For YScAl2N4 (Cmmm), which pressure brings the density to 4.624 g/cm³, within 0.020 g/cm³? Each trial is a PBE calculation in VASP 6.6.1. The available settings are 0, 4, 8, 12 and 16 GPa. There are no runs at any other setting.

The first run is at 0 GPa and gives 4.528 g/cm³. Current value: too low. The physics says that pressure raises the density, so the next setting is 8 GPa, and it yields 4.705 g/cm³. A linear estimate from the last two runs gives about 4.3 GPa. The closest available setting is 4 GPa, and it gives 4.619 g/cm³. That meets the target of 4.624 g/cm³ within the tolerance, which ends the search.